Calculations with PET-OMat-S (UPET) were used to establish which pressure brings the volume per atom of LiCoSeO (R3m) to 12.143 Å³, with a tolerance of 0.050 Å³. Runs are restricted to 0, 1.5, 3, 4.5 and 6 GPa.

Starting at 0 GPa, the calculation yields 12.615 Å³. The value obtained so far is too high. Since pressure lowers the volume per atom, the next run uses 1.5 GPa, which gives 12.310 Å³. The linear estimate based on the last two runs is about 2.3 GPa. Running at the nearest available setting, 3 GPa, yields 12.128 Å³. The result meets the target of 12.143 Å³ within the tolerance, which ends the search.